One candidate at a time, the band gap of 9 crystals of space group I-4m2 is calculated with r2SCAN in GPAW until one comes to 3.88 eV, within 0.10 eV. The crystal structures had been relaxed beforehand with PBEsol. The following table gives the known mean atomic mass of every candidate.

```
candidate   mean atomic mass (u)
In3As2P                    87.55
HfTiNiSi2                  68.24
YTaSi2O8                   37.83
GeSb2S4                    63.48
ZrGeO4                     37.98
Al2GaSb2As                 73.69
Zn2CdSeS2                  64.38
Al3P2N                     26.15
ScTaO4                     48.32
```

Among crystals of space group I-4m2, a higher mean atomic mass mostly goes with a smaller band gap, according to earlier results. The search uses this. Starting with ZrGeO4 gives a band gap of 3.61 eV. Too low. The next choice is YTaSi2O8, whose mean atomic mass is lower at 37.83 u. It yields 3.95 eV. The target value 3.88 eV is met by this crystal, and the search stops.